Which of 11 crystals that contain manganese has a maximum atomic spin moment of 2.440 μB, to within 0.060 μB, is determined by calculating one candidate after another with PBEsol in GPAW.

The volume per atom of each candidate, known from earlier calculations, is listed in the following table.

```
candidate   structure  volume per atom (Å³)
MnNi2Ge       Heusler                 11.72
MnFeCo6        P4/mmm                 10.38
KMnCu3S4        P-43m                 20.40
Mn2Fe3Co3        Pmmm                 10.99
MnFeRuBiO6         R3                 11.30
MnAlAu2       Heusler                 15.73
Mn3Fe2Pt        P-3m1                 12.08
Mn2TeSe         P-6m2                 19.48
Mn3ZnTe4        P-43m                 29.72
Mn2ZnPd        P4/mmm                 13.70
MnCdTe2         P-3m1                 24.98
```

In earlier results for crystals that contain manganese, the volume per atom and the maximum atomic spin moment mostly increase together. This relation, limited to crystals that contain manganese, served as a guide in the search. A first calculation is performed for Mn3Fe2Pt and yields a maximum atomic spin moment of 2.593 μB. With the result above the target, MnFeCo6 is selected next for its smaller volume per atom of 10.38 Å³. This yields 2.472 μB. As this value lies within the tolerance of the target, the search among the crystals was concluded with this candidate.